### Point defects in crystals that contain niobium and their defect formation energies: finding a match

So here's the problem: of 12 point defects in crystals that contain niobium, which one has a defect formation energy of 13.40 eV, to within 0.50 eV? We'll compute the defect formation energy one candidate at a time, with PBEsol in Quantum ESPRESSO 7.5.

So before starting, here is the maximum shift of a host atom of each candidate, as found in earlier calculations.

| candidate | crystal structure | defect | max. shift of a host atom (Å) |
|---|---|---|---|
| TiNbB4 | P6/mmm | C interstitial, cell of 25 atoms | 0.2 |
| TaNb2VO8 | Cmm2 | Nb vacancy (site 2 of 2), cell of 23 atoms | 0.3 |
| TaNbN2 | Imm2 | Nb vacancy, cell of 35 atoms | 0.1 |
| Nb5Se4 | I4/m | Nb vacancy (7-fold site), cell of 26 atoms | 0.1 |
| TaNbMo2 | I4/mmm | Mo-on-Ta antisite, −3% biaxial strain in the (001) plane, cell of 32 atoms | 0.0 |
| TaNbCN | R3m | Nb vacancy, cell of 27 atoms | 0.1 |
| Nb2CN | P-3m1 | N vacancy (site 2 of 2), cell of 47 atoms | 0.1 |
| Ta3NbO10 | P1 | Ta vacancy (site 1 of 3), cell of 27 atoms | 1.7 |
| Nb | bcc | Nb vacancy, cell of 31 atoms | 0.1 |
| Ti4Nb3Al9 | P4/mmm | Nb vacancy (site 2 of 2), cell of 31 atoms | 0.1 |
| TaNbO5 | Pmc2_1 | Ta vacancy, cell of 27 atoms | 0.5 |
| HfNb2CN2 | P-3m1 | Hf vacancy, cell of 23 atoms | 0.1 |

The choice is guided by earlier results for point defects in crystals that contain niobium, in which a larger maximum shift of a host atom mostly came with a higher defect formation energy.

The first candidate is the Nb vacancy in TaNb2VO8, which gives 3.20 eV. We're under the target, so the next candidate should have a larger maximum shift of a host atom. The Ta vacancy in Ta3NbO10 has 1.7 Å, and it comes out at 13.32 eV. Since the result is within the tolerance of the target value, this is the crystal we wanted.